Progress report: biaxial strain in the (0001) plane and the density of Si4Ge7Sn (P3m1)

The question for Si4Ge7Sn (P3m1) is at which biaxial strain in the (0001) plane its density reaches 4.49 g/cm³, within 0.01 g/cm³. I am answering it with PBEsol calculations in GPAW 26.7.0. My runs are restricted to 0, +1, +2 and +3 %.

I started at +3 %, which gives 4.27 g/cm³. The value so far was too low. Since stretching a crystal usually lowers its density, I moved to +1 %, on the side this points to, and obtained 4.42 g/cm³.

Fitting a line to the last two runs puts the target at about +0.1 %, so I went to 0 % as the nearest setting. It gives 4.49 g/cm³. With that, the target of 4.49 g/cm³ is met within the tolerance, after three runs in total.